### Tuning the Fermi velocity of WMoN2 (Pmm2) through the biaxial strain in the (010) plane

This page records a search for the biaxial strain in the (010) plane that gives WMoN2 (Pmm2) a Fermi velocity of 5.18 ×10⁵ m/s, within 0.04 ×10⁵ m/s. All runs were made with PBE in GPAW 26.7.0. No settings other than 0, +1.5, +3 and +4.5 % are accessible for the runs.

First, 0 % is tried. This gives 5.26 ×10⁵ m/s.

Too high a value was returned by the first run, made at an extreme setting. This left settings on a single side, of which +1.5 % was taken next. It gave 5.04 ×10⁵ m/s.

No available setting gives a result within the tolerance. The target of 5.18 ×10⁵ m/s lies between the results for the neighbouring settings 0 % and +1.5 %, but neither result is close enough. The closest is 0 %, with 5.26 ×10⁵ m/s. A straight line between the two results reaches 5.18 ×10⁵ m/s at about +0.5 %.